Which of 10 films with (10-10) faces has a surface energy of 1.46 J/m², to within 0.05 J/m²? To answer this, the surface energy is calculated candidate by candidate with MACE-MPA-0, using MACE 0.3.16. Values of the mean nearest-neighbour distance from earlier calculations are available for all candidates and are listed below.

```
candidate        crystal structure    film  mean nearest-neighbour distance (Å)
Ti2CN(10-10)                 P-3m1   7.8 Å                               2.0830
CuSn(10-10)              NiAs type   3.6 Å                               2.5964
HfNi2Sb(10-10)            P6_3/mmc   7.2 Å                               2.4828
CoPd(10-10)              NiAs type   6.9 Å                               2.5333
ZrV2N3(10-10)                P-3m1   7.8 Å                               1.9819
InTe(10-10)              NiAs type   7.5 Å                               3.0759
Co2NiSi6(10-10)              P-3m1   6.5 Å                               2.2811
MgO(10-10)                P6_3/mmc   9.1 Å                               1.9997
InAs(10-10)               wurtzite  11.3 Å                               2.6465
YAgSi(10-10)                 P-62m   6.0 Å                               2.7701
```

The choice of candidate follows a trend seen in earlier results for films with (10-10) faces: where the mean nearest-neighbour distance is larger, the surface energy is mostly lower.

The calculation for CuSn(10-10), the first candidate, yields 0.54 J/m².

Because the last result is too low, we move to Co2NiSi6(10-10), whose mean nearest-neighbour distance of 2.2811 Å is smaller. The calculation yields 1.62 J/m².

This is too high, so the next candidate should have a larger mean nearest-neighbour distance. We choose HfNi2Sb(10-10), whose mean nearest-neighbour distance is 2.4828 Å, and obtain 1.78 J/m².

With HfNi2Sb(10-10) the value moved in the wrong direction, so the mean nearest-neighbour distance alone does not decide the result. Nevertheless, the search is continued. Because the last result is too high, we move to CoPd(10-10), whose mean nearest-neighbour distance of 2.5333 Å is larger. The calculation yields 1.48 J/m².

This crystal thus meets the target within the tolerance, which concludes the search after four runs.